**Tuning the mean nearest-neighbour distance of BaSnO3 (cubic perovskite) by biaxial strain in the (001) plane**

The aim is to determine at which biaxial strain in the (001) plane the mean nearest-neighbour distance of BaSnO3 (cubic perovskite) reaches 2.198 Å, within 0.003 Å. This is addressed with calculations at the rigid-ion Morse level in LAMMPS. Calculations are available only at -3, -2, -1 and 0 %.

At 0 %, the starting point, the calculation gives 2.234 Å. The value obtained so far is too high. Since stretching a crystal usually moves its atoms apart, the next setting is -1 %, which gives 2.218 Å. A straight line through the last two runs reaches the target at about -2.2 %. The nearest available setting lies at -2 %, where the result is 2.204 Å. The last step moved the value in the right direction but not far enough. The next run is at -3 %, further along, and gives 2.189 Å. The results for -3 % and -2 %, two neighbouring settings, enclose the target of 2.198 Å, and no setting between them is available. Neither result is within the tolerance. The closer one is -2 %, with 2.204 Å, and a straight-line estimate reaches the target at about -2.4 %.